### Finding the share of N replaced by P that gives YAl3N4 (Cm) a target effective electron mass

Here I determine, with SCAN calculations in VASP 6.6.1, the share of N replaced by P at which YAl3N4 (Cm) has an effective electron mass of 0.62 mₑ within 0.01 mₑ. The calculations start from structures previously relaxed with PBE. Only the settings 25, 50, 75 and 100 % can be calculated here.

I start at 50 %, which gives 0.37 mₑ.
The value is too low. With only one run the direction is unknown, so I try 25 % next, which gives 0.36 mₑ.
That moved away from the target, so the next run is at 100 %, on the other side, with 0.61 mₑ.
That is close enough to the target of 0.62 mₑ, and the search ends here.